We search 15 crystals that contain magnesium for a refractive index of 2.03, within 0.03. The calculations use PBEsol in VASP. One candidate is done at a time. Each candidate has a known band gap from earlier work. The values are these:

```
candidate   structure  band gap (eV)
MgGa4CdO8       F-43m            2.3
Mg2AlCuS4       I-42m            2.1
MgZnBeTe3        P3m1            1.8
MgZn3Se4        P-43m            1.5
MgHf2O5          Cmcm            4.8
Mg2AlGa3O8       R-3m            3.5
Mg2ZnC3N6        C2/m            2.9
MgZnO2       I4_1/amd            1.9
Mg6Se5S         P-62m            2.5
CsRbMgSe2       P-4m2            1.3
K2CaMgF6        Fm-3m            6.7
Na2MgSe2        P-4m2            2.2
KYMgN2          P-4m2            1.1
MgSiN2          I-42d            3.4
MgC2           I4/mmm            1.3
```

For crystals that contain magnesium, a larger band gap mostly goes with a lower refractive index. We use this to pick the next candidate. The search begins with MgHf2O5, whose refractive index is 1.94. The value falls short. The choice moves to a smaller band gap: Mg2AlGa3O8, at 3.5 eV. It gives 1.88. With Mg2AlGa3O8 the result got worse, not better. So the band gap is not the whole story. The search continues. Since the result is too low, the next candidate has a smaller band gap. This is Mg2ZnC3N6, with 2.9 eV. Its result: 1.96. The result is below the target. So the next pick is MgGa4CdO8, with a smaller band gap of 2.3 eV. It gives 2.02. That is close enough to 2.03. This crystal is the answer.